One candidate at a time, PBEsol calculations in VASP give the longitudinal speed of sound of 15 crystals that contain cadmium until one reaches 2.951 km/s, within 0.080 km/s. For all candidates, the mean atomic mass is available beforehand:

| candidate | structure | mean atomic mass (u) |
|---|---|---|
| ZnCdTe2 | P-4m2 | 108.25 |
| BaCdC2O6 | R-3m | 36.98 |
| Li4ZnCd3As4 | P-43m | 60.84 |
| CdS | zinc blende | 72.23 |
| HgCdSe2 | R3m | 117.74 |
| LiCdN | half-Heusler | 44.45 |
| ZnCdSn2O4 | P4/mmm | 59.90 |
| Zn3CdSe4 | P-43m | 78.05 |
| InCdBiTe | R3m | 140.95 |
| ZnCdSn2Sb4 | I-4 | 112.78 |
| MgCdGeSnO6 | R3 | 42.40 |
| CdTe | P6_222 | 120.00 |
| CdHg2Te2S | P3m1 | 133.47 |
| CdCu2SiTe4 | I-42m | 97.25 |
| CdSnTeSe | Pmm2 | 109.42 |

In earlier results on crystals that contain cadmium, mean atomic masses and longitudinal speeds of sound mostly move in opposite directions: a higher mean atomic mass, a lower longitudinal speed of sound. That guides the choice.

A first run on BaCdC2O6 returns a longitudinal speed of sound of 4.765 km/s.

The last result is above the target, so the search moves to a higher mean atomic mass. CdCu2SiTe4, with 97.25 u, gives 3.825 km/s.

Too high. A crystal with a higher mean atomic mass comes next: CdHg2Te2S, at 133.47 u. It gives 2.995 km/s.

With this result, the crystal sought is identified.